The aim is to find, among 15 crystals that contain thorium, one with an elastic constant C11 of 335.0 GPa, to within 10.0 GPa. The elastic constant C11 is calculated with PBEsol in VASP, one candidate at a time. For each candidate, the volume per atom from earlier calculations is as follows.

| candidate | volume per atom (Å³) |
|---|---|
| ThNi2 (P6/mmm) | 17.607 |
| ThRh3 (Cu3Au type) | 16.855 |
| ThCs2F6 (P-62m) | 18.878 |
| ThCo2 (cubic Laves) | 15.011 |
| ThAl8Pd4 (I4/mmm) | 16.229 |
| ThS (rock salt) | 22.615 |
| ThPt3 (Cu3Au type) | 18.266 |
| ThTeO (P4/nmm) | 21.041 |
| ThAl2 (P6/mmm) | 22.809 |
| ThNi2Si2 (I4/mmm) | 15.499 |
| ThSn3 (Cu3Au type) | 25.806 |
| Th2ZrO6 (P-3m1) | 13.188 |
| ThSeO (P4/nmm) | 18.639 |
| ThN (rock salt) | 16.848 |
| ThPb3 (Cu3Au type) | 28.302 |

In crystals that contain thorium, as earlier results show, a lower elastic constant C11 mostly accompanies a larger volume per atom. The search uses this as a guide. Candidate one is ThSeO: 229.4 GPa. Below target. Next is Th2ZrO6, whose volume per atom is smaller, at 13.188 Å³. It returns 329.1 GPa. Close enough to 335.0 GPa, so this crystal is the one looked for.